# Target elastic constant C12 within crystals of space group P3m1

Which of 15 crystals of space group P3m1 has an elastic constant C12 of 47.4 GPa, within 6.0 GPa? The elastic constant C12 is calculated with PBEsol in the unnamed plane-wave code, one candidate at a time.

The table lists the volume per atom of every candidate, taken from earlier calculations.

| candidate | volume per atom (Å³) |
|---|---|
| TiCuAg2 | 15.4 |
| TaNb4CN4 | 10.8 |
| TiAl2Pt | 15.5 |
| TaMoN | 12.7 |
| Al3SbAs2 | 24.9 |
| AgRhIr2 | 14.5 |
| Ge11Sn | 23.8 |
| Sn2PbSe2S | 26.1 |
| V2CoNi2Si4 | 13.2 |
| Ti2VCN2 | 9.1 |
| TiSi5C6 | 10.7 |
| In6Sb2AsP3 | 28.8 |
| NbMo2CN2 | 10.3 |
| Ge7C | 20.0 |
| Zr2NbCN2 | 11.6 |

Earlier results for crystals of space group P3m1 show that those with a larger volume per atom mostly have a lower elastic constant C12. This guides the choice here.

1. First: TiCuAg2, with an elastic constant C12 of 116.4 GPa.
2. The result exceeds the target, so the search moves to a larger volume per atom: Ge11Sn (23.8 Å³) yields 41.0 GPa.
3. Too low, so next is Ge7C, with its smaller volume per atom (20.0 Å³). It comes out at 51.1 GPa.

This is the crystal the search was for, and no further candidate is checked.